Screening crystals that contain scandium for a prescribed effective hole mass

A crystal with an effective hole mass of 0.64 mₑ within 0.04 mₑ is sought among 12 crystals that contain scandium. The calculations, performed one candidate at a time, employ PBEsol in the unnamed code. Earlier calculations provide the band gap for every candidate, as summarised in the following table.

```
candidate         structure  band gap (eV)
Sc2Se3                 C2/m           0.64
KScTi2O6             P4/mmm           1.37
Y3ScAl4In4N12          P3m1           1.51
Y2Sc2InN5              C2/m           0.70
ScInN2                Fd-3m           1.63
Sc3AgAs2Se2           P-4m2           1.01
La2ScInO6               R-3           4.32
ScAuGe         half-Heusler           0.31
ScTaPb2O6              I4/m           2.27
Lu4ScAl2GaO12            R3           3.61
Sc2AlGaO6             P-6m2           3.19
YSc3InN5               Imm2           0.48
```

The choice of the next candidate is informed by earlier results for crystals that contain scandium, in which the effective hole mass tends to be larger where the band gap is larger.

For the first candidate, La2ScInO6, the calculation yields 1.28 mₑ. With the result too high, ScTaPb2O6 is selected for its smaller band gap (2.27 eV). Its calculated value is 0.73 mₑ. Drawing a straight line through the last two points, the target corresponds to a band gap near 1.93 eV. Of those left, ScInN2 is closest at 1.63 eV, and its result is 0.63 mₑ. This crystal is therefore the one sought, and the search ends after three runs.